Goal: among 11 crystals of space group C2/m, find one whose formation energy is -1.15 eV/atom, allowing 0.10 eV/atom either way. We run PBE in SIESTA for one candidate at a time. Here is the mean nearest-neighbour distance of each candidate, taken from earlier calculations.

\begin{tabular}{lr}
\hline
candidate & mean nearest-neighbour distance (Å) \\
\hline
ZrTi2MoGe4 & 2.599 \\
Nb4C3N2 & 2.086 \\
ZrTi2MoC4 & 2.184 \\
Sc2Si2O7 & 1.730 \\
Zr2V2ReW & 2.779 \\
ZrNbCo4Si4 & 2.355 \\
TiO2 & 1.865 \\
Pb6SeS5 & 3.010 \\
Ti3Al4 & 2.729 \\
Y4Hf2TiSnO14 & 2.097 \\
LiInO & 2.045 \\
\hline
\end{tabular}

For crystals of space group C2/m, earlier results suggest that the mean nearest-neighbour distance and the formation energy tend to rise together: a larger mean nearest-neighbour distance mostly means a higher formation energy. That guides which candidate to try. Starting with ZrTi2MoGe4, we get -0.30 eV/atom. Too high, so the next candidate should have a smaller mean nearest-neighbour distance. We take ZrNbCo4Si4 (2.355 Å) and get -0.66 eV/atom. Drawing a straight line through the last two points, the target should be near a mean nearest-neighbour distance of 2.023 Å. We take LiInO (2.045 Å), the nearest one left, and get -1.09 eV/atom. This crystal meets the target of -1.15 eV/atom within the tolerance, and the search ends.